We look for the share of Si replaced by Ti that brings the mean nearest-neighbour distance of SiO2 (P3_121) to 1.83 Å, allowing a tolerance of 0.01 Å. The calculations use PBE in VASP. Since calculations could be done at 0, 33.3, 66.7 and 100 % only, the question must be answered among these values.

The search opens with a run at 33.3 %, which gives 1.65 Å. Too low so far. Since one run alone does not show which way to go, a second one follows at 100 %, yielding 1.82 Å. The result is therefore acceptable and no further runs are needed.